Which of the 11 crystals that contain tellurium reaches an effective hole mass of 1.48 mₑ, within 0.06 mₑ? The candidates are calculated in turn with r2SCAN+rVV10, using VASP. Before the present calculations, all structures were relaxed with rev-vdW-DF2.

The table below lists the minimum direct gap of every candidate, taken from earlier calculations.

```json
[
  {"candidate": "SnBiSbTe4 (P2_1/m)", "minimum direct gap (eV)": 0.386},
  {"candidate": "MoTeSe (P-6m2)", "minimum direct gap (eV)": 0.607},
  {"candidate": "FeTe2C2N2 (C2/m)", "minimum direct gap (eV)": 1.270},
  {"candidate": "GeSb2Te2S2 (R3m)", "minimum direct gap (eV)": 0.600},
  {"candidate": "Ge2Sb2Te4S (R3m)", "minimum direct gap (eV)": 0.534},
  {"candidate": "CdPbTe2 (P-3m1)", "minimum direct gap (eV)": 0.400},
  {"candidate": "Mo2TeSe3 (P3m1)", "minimum direct gap (eV)": 1.098},
  {"candidate": "Ge2BiAsTe5 (P3m1)", "minimum direct gap (eV)": 0.355},
  {"candidate": "ScGeBiTe4 (R3m)", "minimum direct gap (eV)": 0.831},
  {"candidate": "Y2Ge2Te5 (P-3m1)", "minimum direct gap (eV)": 0.981},
  {"candidate": "Ge2Bi3SbTe8 (Pm)", "minimum direct gap (eV)": 0.609}
]
```

Since earlier results for crystals that contain tellurium show that a larger minimum direct gap mostly comes with a larger effective hole mass, the candidates are chosen with this in mind.

Starting with Ge2Bi3SbTe8, the effective hole mass is found to be 0.08 mₑ.

This is too low, so a crystal with a larger minimum direct gap is chosen next: FeTe2C2N2, with a minimum direct gap of 1.270 eV. It gives 2.07 mₑ.

According to a straight line through the last two points, the target lies at a minimum direct gap of about 1.074 eV. The remaining candidate closest to this is Mo2TeSe3 (1.098 eV), giving 1.16 mₑ.

In total, three runs were carried out. Their results, like the rule used to choose candidates, indicate that the wanted crystal should have a minimum direct gap between 1.098 eV and 1.270 eV. Since no untried candidate lies within these bounds, the search stops at this point. The nearest value obtained was 1.16 mₑ, for Mo2TeSe3.